# Screening crystals that contain bismuth for a target elastic constant C11

The goal is to find, among 10 crystals that contain bismuth, a crystal with an elastic constant C11 of 72.6 GPa. A deviation of 7.0 GPa is accepted. The elastic constant C11 of each candidate is computed separately with PET-OMat-S in UPET. The candidates and their volumes per atom, known from earlier calculations, are shown in the table below.

| candidate | structure | volume per atom (Å³) |
|---|---|---|
| Li2MgBi | P4/mmm | 21.2 |
| BiVO4 | P-4m2 | 11.4 |
| LaFeBi2O6 | R3 | 15.4 |
| CdBi2O6 | P-31m | 14.9 |
| Na3BiO4 | I-42m | 17.8 |
| AlIn3BiAs3 | R3m | 30.4 |
| NaBi2 | cubic Laves | 34.7 |
| LaFe2BiO6 | R-3 | 15.4 |
| ScFeBi2O6 | R3 | 13.5 |
| InSnBi | I4mm | 29.5 |

Among crystals that contain bismuth, a larger volume per atom mostly goes with a lower elastic constant C11. The search uses this rule to choose the next candidate.

Candidate one is InSnBi. Its calculated elastic constant C11 is 45.9 GPa.

The value is below the target. The next candidate needs a smaller volume per atom. Li2MgBi has 21.2 Å³ and gives 69.1 GPa.

The tolerance is met by this crystal. The search took two runs in total.